The question considered here is at which biaxial strain in the (001) plane the minimum optical phonon frequency of GaAlP2 (Pmn2_1) reaches 97.4 cm⁻¹, to within 0.6 cm⁻¹. It is answered by calculations with PBEsol in VASP 6.6.1. Calculations can be performed only at the following settings: -3, -1.5, 0, +1.5 and +3 %.

The search begins at 0 %, where the value obtained is 94.1 cm⁻¹. The value falls short of the target. One run alone does not indicate the direction of change, so a further run follows at −3 %, giving 88.0 cm⁻¹. On a linear estimate from the preceding two runs, the target should be met near +1.6 %. The next run is at +1.5 %, the nearest setting available, and gives 97.7 cm⁻¹. The deviation from the target is within the tolerance, and the search ends here.